# Finding the biaxial strain in the (110) plane at which SrF2 (fluorite) reaches a target mean nearest-neighbour distance

We wanted to find the biaxial strain in the (110) plane at which the mean nearest-neighbour distance of SrF2 (fluorite) came to 2.511 Å, within 0.001 Å, and answered this with PBE+D3(BJ) calculations in CP2K 2026.2. Calculations were limited to the settings -1.2, 0, +1.2 and +2.4 %.

The first run, at +1.2 %, gave 2.535 Å. The result so far was too high. Since stretching a crystal usually moves its atoms apart, the next run used 0 %, which gave 2.534 Å. Since the last step had not gone far enough, we continued to -1.2 %, which gave 2.511 Å. With the result inside the tolerance around the target of 2.511 Å, the search finished after three runs.